**Status of the search among crystals that contain oxygen for a wanted bulk modulus**

This search covers 11 crystals that contain oxygen. The target is a bulk modulus of 104 GPa, with a tolerance of 5 GPa, and I calculate the candidates singly with BLYP in SIESTA 5.4.2.

Earlier calculations already provide the mean nearest-neighbour distance of each candidate. I list these values here.

| candidate | structure | mean nearest-neighbour distance (Å) |
|---|---|---|
| PbTiO3 | cubic perovskite | 2.17 |
| AuHO | Fddd | 1.91 |
| WO3 | ReO3 type | 1.93 |
| KTaO3 | cubic perovskite | 2.20 |
| HfWO4 | P4/mmm | 2.18 |
| TiSiO4 | F-43m | 1.68 |
| SrTiO3 | cubic perovskite | 2.15 |
| TaAgO3 | cubic perovskite | 2.18 |
| CaTiO3 | cubic perovskite | 2.12 |
| ScGa2BiO6 | R3 | 2.04 |
| WO3 | P6/mmm | 1.93 |

Among crystals that contain oxygen, earlier results show that a larger mean nearest-neighbour distance mostly goes with a higher bulk modulus. I let this guide which candidate to try. Starting with WO3 (P6/mmm), I get 171 GPa for the bulk modulus. Since the result is too high, I moved to TiSiO4, whose mean nearest-neighbour distance is smaller at 1.68 Å. The result is 106 GPa. This is the crystal I was looking for, so the search ends after two runs.